Goal for CoPdSO (R3m): find the biaxial strain in the (11-20) plane at which its mean nearest-neighbour distance reaches 2.045 Å, within 0.002 Å. We calculate this with PET-MAD-S 1.6 in UPET 0.3.1. The available settings are limited to -2, -1, 0, +1 and +2 %, and the answer must be sought among these.

First run at −2 %: 2.004 Å.

−1 % is the next setting to try, since the current value is too low and stretching a crystal usually moves its atoms apart. It comes out at 2.017 Å.

Drawing a straight line through the last two points puts the target near +1.2 %. So next is +1 %: 2.039 Å.

From a straight line through the two latest results, the target should be near +1.5 %. At +2 %, the closest option, the result is 2.046 Å.

That matches 2.045 Å within the tolerance. Search finished.

All runs so far, in the order we ran them:

| strain (%) | mean nearest-neighbour distance (Å) |
|---|---|
| −2 | 2.004 |
| −1 | 2.017 |
| 1 | 2.039 |
| 2 | 2.046 |